This search goes through 13 crystals that contain barium, calculating the minimum direct gap of each in turn with HSEsol in the unnamed plane-wave code, until one reaches 4.19 eV within 0.10 eV. Structures used here were relaxed beforehand with PBE.

For guidance, the known mean atomic mass of each candidate appears in the following table.

| candidate | mean atomic mass (u) |
|---|---|
| BaTiO3 (R3m) | 46.6 |
| BaSc2HfO6 (R32) | 50.2 |
| BaSc2ZrO6 (R32) | 41.4 |
| Ba2ZnMoO6 (Fm-3m) | 53.2 |
| Ba2SrTi3O9 (Cmmm) | 43.3 |
| BaHfAl2O6 (P4/mmm) | 46.6 |
| BaTiO3 (Amm2) | 46.6 |
| Ba2HfPbO6 (P4/mmm) | 75.6 |
| Ba2TaAlO6 (P4/mmm) | 57.9 |
| KBa4P3O (I4/mcm) | 77.5 |
| Ba2AlSbO6 (P4/mmm) | 51.9 |
| Ba3SiSe (P3m1) | 103.8 |
| Ba2HfTiO6 (Pmm2) | 59.7 |

Guiding the choice is a trend from earlier results for crystals that contain barium: those with a higher mean atomic mass mostly have a smaller minimum direct gap. A first calculation, for BaTiO3 (Amm2), returns 4.34 eV. Above target, so the search moves to a higher mean atomic mass: BaSc2HfO6 at 50.2 u gives 4.19 eV. With a result matching 4.19 eV, this crystal is the one looked for. It took two runs.